Target: a transverse strain of -0.08 % for HfTi3O8 (Cmmm), within 0.02 %. Setting varied: strain along [010] under uniaxial stress. Method: PBEsol in VASP 6.6.1. Keep in mind that the calculations are available at -1.5, -0.75, +0.75 and +1.5 % and at no other settings.

We start at -1.5 %. This gives 0.18 %. At this point the result is too high. It is known that a crystal that is stretched in one direction usually shrinks across it. Following that, the next run uses -0.75 %, and the value there is 0.08 %.

The last two runs suggest, by a straight line, a setting of about +0.45 %. At +0.75 %, the closest available, the result is -0.09 %. This falls inside the tolerance, so no further runs are needed. In total the search took three runs.